For InS (single layer), the biaxial strain in its plane was sought at which the calculated electron affinity equals 4.42 eV within 0.02 eV. All runs used MS2 in VASP 6.6.1. Prior to computing the properties, each structure was relaxed with PBEsol. Runs are restricted to -1.5, -0.75, 0, +0.75 and +1.5 %.

The first run, at 0 %, gives 4.25 eV. One value that is too low does not indicate how the setting should change, so +0.75 % is tried next and gives 4.33 eV. From a straight line through the two most recent results, the target should be met at roughly +1.59 %. At +1.5 %, the nearest available setting, the result is 4.42 eV. With this value inside the tolerance, the search is complete.

The table below collects every run from the preceding text, in the order of execution.

```
strain (%)  electron affinity (eV)
0                             4.25
0.75                          4.33
1.5                           4.42
```